Searching among crystals that contain oxygen for a wanted density

Our goal is a density of 9.151 g/cm³, within 0.200 g/cm³, and the candidates are 11 crystals that contain oxygen. Each is calculated separately with PBEsol using VASP 6.6.1.

The following table gives the known mean atomic mass of each candidate.

```
candidate    structure  mean atomic mass (u)
CaZrGa2O6          R32                  36.7
MgSc2SnO6        P-6m2                  32.9
HfTi2PbO6       P4/mmm                  57.7
HfTiPb2O6         P4mm                  73.7
Pd2SiO4         spinel                  43.6
Sr2SO           P4/mmm                  55.8
ZrMoO5          Pmn2_1                  38.2
AlBiO4         P-42_1m                  50.0
Ti2NO             R-3m                  31.4
Sr3Si6N2O12        P-3                  28.3
LaScIn2O6        P-3m1                  51.0
```

Among crystals that contain oxygen, a higher mean atomic mass has mostly gone together with a higher density in earlier results, and the search uses this to decide which candidate to try.

The search begins with AlBiO4, which yields 7.253 g/cm³. Since the value lies below the target, we turn to a crystal with a higher mean atomic mass, namely HfTi2PbO6 with 57.7 u, and obtain 8.324 g/cm³. That result is too low, so a crystal with a higher mean atomic mass comes next: HfTiPb2O6, whose mean atomic mass is 73.7 u. It gives 9.214 g/cm³. Because this result meets the target of 9.151 g/cm³ within the tolerance, this crystal is the one the search was after.